This search looks for the biaxial strain in the (001) plane at which ZnS (zinc blende) has a minimum direct gap of 1.959 eV, within 0.009 eV. Each run uses PBEsol in PySCF 2.15.1. Runs are available only at -2, -1, 0, +1 and +2 %.

Starting at 0 %, the calculation gives 2.043 eV. This lies above the target. A single run cannot show the trend, so the next run is at +2 %. The result is 1.874 eV.

The last two runs, joined by a straight line, point to about +1.0 %. The next run is at +1 %, the nearest setting. It gives 1.956 eV. This value lies close enough to the target of 1.959 eV. The search is complete.